Among 8 films that contain aluminium, we look for an ionisation energy of 5.0 eV within 0.1 eV, calculating one candidate after another with LDA in PySCF 2.15.1. Before these calculations, all structures were relaxed with a different method, PBE. For each candidate, the band gap is known from earlier calculations and is shown below.

<table>
<tr><th>candidate</th><th>crystal structure</th><th>film</th><th>band gap (eV)</th></tr>
<tr><td>AlSb(110)</td><td>zinc blende</td><td>17.6 Å</td><td>0.70</td></tr>
<tr><td>Al5AsP4(11-20)</td><td>R3m</td><td>3.9 Å</td><td>2.19</td></tr>
<tr><td>AlInSbAs(110)</td><td>P222_1</td><td>13.1 Å</td><td>0.79</td></tr>
<tr><td>AlInAs2(11-20)</td><td>R3m</td><td>8.4 Å</td><td>1.17</td></tr>
<tr><td>Al2InP3(11-20)</td><td>P3m1</td><td>4.0 Å</td><td>2.12</td></tr>
<tr><td>AlIn2As2P(010)</td><td>Cm</td><td>6.3 Å</td><td>0.57</td></tr>
<tr><td>Al2SeS(100)</td><td>Pmn2_1</td><td>9.4 Å</td><td>0.98</td></tr>
<tr><td>AlP(110)</td><td>zinc blende</td><td>9.7 Å</td><td>1.00</td></tr>
</table>

Among films that contain aluminium, a larger band gap has mostly gone with a higher ionisation energy in earlier results, and the search uses this as a guide.

The first candidate is Al2InP3(11-20), and its ionisation energy comes out as 6.1 eV. To bring the value down, the next candidate has a smaller band gap. This is AlInSbAs(110) at 0.79 eV, giving 5.1 eV. With this, the crystal that was looked for is found.